Search for a target Young's modulus among crystals of space group P6_3mc

Which of 13 crystals of space group P6_3mc has a Young's modulus of 160 GPa, within 7 GPa? The Young's modulus is calculated for one candidate at a time with SevenNet-0 in SevenNet.

From earlier calculations, the candidates have the following mean nearest-neighbour distances.

```
candidate  mean nearest-neighbour distance (Å)
SiC                                       1.89
NbMnFe4                                   2.46
ScNbInC                                   2.43
LaNbInC                                   2.53
CaIn2AsP                                  2.75
AlGa2N3                                   1.93
NbSiC2                                    1.93
Zn2CuO3                                   1.99
AlIn2N3                                   2.04
ZrHfMn4                                   2.58
HfSiC2                                    1.94
WSiC2                                     1.92
Sc2SeSO                                   2.40
```

For crystals of space group P6_3mc, earlier results indicate that the Young's modulus mostly falls as the mean nearest-neighbour distance rises: a larger mean nearest-neighbour distance usually means a lower Young's modulus. This informs the selection. Starting with ZrHfMn4, the result is 64 GPa. Since the value is too low, AlIn2N3 follows, with its smaller mean nearest-neighbour distance of 2.04 Å. The result is 159 GPa. This crystal meets the criterion, and the search concludes after two runs.